## Finding the pressure that gives Sr2HfTiO6 (P4/mmm) the wanted volume per atom

We want to find the pressure at which Sr2HfTiO6 (P4/mmm) has a volume per atom of 12.65 Å³, within 0.04 Å³. The runs are done with PET-MAD-S 1.6 in UPET 0.3.1. Keep in mind that calculations are available only at 0, 4, 8 and 12 GPa, so the answer has to be one of these settings.

A first run at 0 GPa gives 12.93 Å³. So far the result is too high. Recall that pressure lowers the volume per atom. Following that, we try 8 GPa next and obtain 12.39 Å³. A straight line through the last two runs reaches the target at about 4.1 GPa. The nearest available setting is 4 GPa, which gives 12.65 Å³. The run at 4 GPa gives 12.65 Å³ and meets the target of 12.65 Å³, after three runs.